### Finding the pressure that sets the lattice parameter a of NiCu3 (Cmmm)

Here the pressure is varied until the lattice parameter a of NiCu3 (Cmmm) lies within 0.001 Å of 2.643 Å. Every run uses r2SCAN and the program VASP. The calculations can be carried out only at the following settings: 0, 1.5, 3, 4.5 and 6 GPa.

The first run, at 0 GPa, gives 2.665 Å.

It is known that pressure usually shortens the lattice parameters. With the present result too high, that points us towards 3 GPa, and the calculation there gives 2.652 Å.

From a linear estimate, about 5.1 GPa should hit the target. The closest available setting is 4.5 GPa, and its result is 2.647 Å.

Drawing a straight line through the two most recent results, we expect the target near 5.7 GPa. We therefore run at 6 GPa, the closest setting to hand, and obtain 2.643 Å.

That result is close enough to the target of 2.643 Å, and the search ends after four runs.